### A search of crystals of space group Cm for a prescribed minimum direct gap

This entry searches 14 crystals of space group Cm for a minimum direct gap of 1.45 eV, allowing a deviation of 0.05 eV. Each candidate is calculated separately with rev-vdW-DF2 in Quantum ESPRESSO 7.5. Earlier calculations provide the mean nearest-neighbour distance for every candidate. These values are given in the following table.

```
candidate	mean nearest-neighbour distance (Å)
B3AsN2	1.57
CdSn3O4	2.17
MoTeSe	2.61
PtSnSe2S2	2.49
Sc6Sn3Te11Se	2.91
WMoS4	2.41
GaInS2	2.42
Bi3SbTe4S2	2.96
Ge2BiSb3Te8	2.98
WSeS	2.46
TiPtSe2S2	2.42
Ga3AsSeS2	2.51
AsP5	2.28
Bi3SbTe6	3.09
```

The choice follows a trend seen in earlier results for crystals of space group Cm, in which a larger mean nearest-neighbour distance mostly goes with a smaller minimum direct gap.

The first calculation concerns CdSn3O4, and the result is 0.98 eV. As the result falls short of the target, the next candidate should have a smaller mean nearest-neighbour distance. B3AsN2, with 1.57 Å, gives 1.45 eV. This crystal is the one sought, and the search concludes after two runs.